**Density of Li2NbBiO6 (R-3) as a function of biaxial strain in the (0001) plane**

For Li2NbBiO6 (R-3), the aim is a density of 5.80 g/cm³ within 0.01 g/cm³, reached by varying the biaxial strain in the (0001) plane. The runs use PBE in Quantum ESPRESSO 7.5. Calculations are available only at the settings 0, +0.75, +1.5 and +2.25 %.

The first run, at 0 %, gives 5.90 g/cm³. The value obtained so far is too high. Since stretching a crystal usually lowers its density, the next run uses +0.75 %, which gives 5.85 g/cm³. Following a straight line through the two latest results leads to about +1.50 %. The nearest setting, +1.5 %, produces 5.80 g/cm³. The result therefore matches the target of 5.80 g/cm³ within the tolerance, and no further runs are needed.